To find the biaxial strain in the (001) plane that gives GeO2 (rutile) a density of 5.99 g/cm³ within 0.01 g/cm³, I ran optB86b-vdW calculations in VASP. Settings other than 0, +0.5, +1 and +1.5 % cannot be run.

Starting at 0 % gives 6.07 g/cm³.

The value so far is too high. Since stretching a crystal usually lowers its density, the next run was +0.5 %, which gave 6.03 g/cm³.

The linear estimate from the last two runs is about +1.00 %. The closest setting available is +1 %, giving 5.99 g/cm³.

The result is within the tolerance. The search is finished after three runs.